The question was which of 14 crystals of space group P4/mmm has a mean nearest-neighbour distance of 2.695 Å, within 0.030 Å. The mean nearest-neighbour distance had to be calculated with MACE-MPA-0 in MACE 0.3.16 for one candidate at a time. Below is the mean atomic mass of every candidate, which did not need to be calculated:

| candidate | mean atomic mass (u) |
|---|---|
| TiCdSO2 | 44.9 |
| Ti2NbMoN4 | 42.6 |
| NaZr2InO6 | 41.6 |
| Fe8Co7Ni | 57.4 |
| Sr2TiIrO6 | 51.1 |
| Nb4Cu3Ir | 94.3 |
| Mn6InAuC2 | 66.5 |
| SrSn2Pb | 133.1 |
| TiNbRu2 | 85.7 |
| Y2AlRuO6 | 40.2 |
| CsYTi2O6 | 41.4 |
| Fe9CoPd2 | 64.5 |
| ZrNbO4 | 41.4 |
| MgZr2PbO6 | 51.0 |

Among crystals of space group P4/mmm, a higher mean atomic mass has mostly gone together with a larger mean nearest-neighbour distance in earlier results, and this guided the search.

1. I began with CsYTi2O6, whose mean nearest-neighbour distance came out as 2.119 Å.
2. The result being too low, the next candidate was Nb4Cu3Ir, which has a higher mean atomic mass (94.3 u). It gave 2.784 Å.
3. A linear estimate from the last two results gives a mean atomic mass of about 87.2 u. The closest remaining candidate is TiNbRu2, with 85.7 u, which gave 2.676 Å.

This is the crystal I was looking for, so the search ends here.